The biaxial strain in the (001) plane at which the volume per atom of Si3Ge2C3 (Cmm2) reaches 13.46 Å³, within 0.03 Å³, is sought. It is determined by calculations with PBE in VASP 6.6.1. Calculations are available only at the settings -1.5, -0.75, 0, +0.75 and +1.5 %.

The first run, at 0 %, gives 13.57 Å³.

Because stretching a crystal usually gives it more volume, a value that is too high indicates on which side the search should continue. Accordingly, -1.5 % is tried next, and 13.31 Å³ is obtained.

A straight line through the last two runs reaches the target at about -0.63 %. The nearest available setting, -0.75 %, gives 13.44 Å³.

The tolerance is met, and no further runs are needed. In all, three runs were made.